## Setting the strain along [010] under uniaxial stress to reach a wanted volume per atom for TiWSi2 (Pmc2_1)

Here is a search problem. For TiWSi2 (Pmc2_1), at which strain along [010] under uniaxial stress does the volume per atom come to 14.11 Å³ within 0.01 Å³? The runs use PBEsol in VASP. Only the settings -1.5, -0.75, 0, +0.75 and +1.5 % are open to us, so we work with these.

The first run, at 0 %, gives 14.16 Å³.

So far the result is too high. Here it helps that stretching a crystal usually gives it more volume. Following that, we move to -1.5 %, which gives 14.07 Å³.

A straight line through the last two runs reaches the target at about -0.83 %. The nearest available setting is -0.75 %, and it gives 14.11 Å³.

That is close enough to the target of 14.11 Å³, and we can stop.